**Finding the biaxial strain in the (0001) plane that gives Ni7Si4 (P-6m2) a wanted mean nearest-neighbour distance**

Here we search for the biaxial strain in the (0001) plane that gives Ni7Si4 (P-6m2) a mean nearest-neighbour distance of 2.273 Å, within 0.001 Å, using LDA in CP2K 2026.2. The choice is limited to -0.5, 0, +0.5 and +1 %, the only settings at which runs can be made.

The first run, at 0 %, gives 2.266 Å. The current value is too low. Since stretching a crystal usually moves its atoms apart, we choose +1 %, and the result is 2.273 Å. That is close enough to 2.273 Å, so we stop.